The task is to find the biaxial strain in the (001) plane that gives NiSi (Pnma) a mean nearest-neighbour distance of 2.2482 Å, to within 0.0010 Å. The mean nearest-neighbour distance is calculated with LDA in SIESTA. Calculations can be run only at the settings -1.2, 0, +1.2 and +2.4 %.

The first run, at +2.4 %, gives 2.2656 Å.
The value so far is too high. It is known that stretching a crystal usually moves its atoms apart. The next setting is therefore +1.2 %, on the side this points to. It gives 2.2565 Å.
A straight line through the last two runs reaches the target at about +0.1 %. The nearest available setting is 0 %, and it gives 2.2479 Å.
This lies within the tolerance. The search ends here.